Screening crystals that contain lithium for a target band gap

We screen 11 crystals that contain lithium for a band gap of 4.660 eV, within 0.200 eV, calculating one candidate after another with PBE in SIESTA 5.4.2. Each candidate's mean nearest-neighbour distance, as obtained in earlier calculations, is given in the table.

\begin{tabular}{lr}
\hline
candidate & mean nearest-neighbour distance (Å) \\
\hline
LiCu2Ag2Cl5 (Cm) & 2.4119 \\
Na2LiC3N3O3 (Cm) & 1.5086 \\
LiH2ClO (Cmcm) & 1.4393 \\
LiRuN (P6\_3mc) & 2.0846 \\
Li2GeO3 (Cmc2\_1) & 1.8450 \\
LiInSe2 (R-3m) & 2.8136 \\
Li3PO4 (I4/mmm) & 1.8339 \\
Li2ZrN2 (P-3m1) & 2.1323 \\
NaLiTaO2 (P3m1) & 2.1421 \\
Li3PSe2S2 (P-42m) & 2.2916 \\
LiGaO2 (R-3m) & 2.0705 \\
\hline
\end{tabular}

Among crystals that contain lithium, a larger mean nearest-neighbour distance has mostly gone with a smaller band gap in earlier results. The search uses this as a guide. Li3PO4 comes first and gives 2.134 eV. The result is too low. Next is LiH2ClO, whose mean nearest-neighbour distance is smaller (1.4393 Å), giving 5.583 eV. By a straight line through the two latest results, the target lies near a mean nearest-neighbour distance of 1.5449 Å. Na2LiC3N3O3, at 1.5086 Å, is nearest and gives 4.555 eV. This lies within tolerance, so this crystal is the one sought.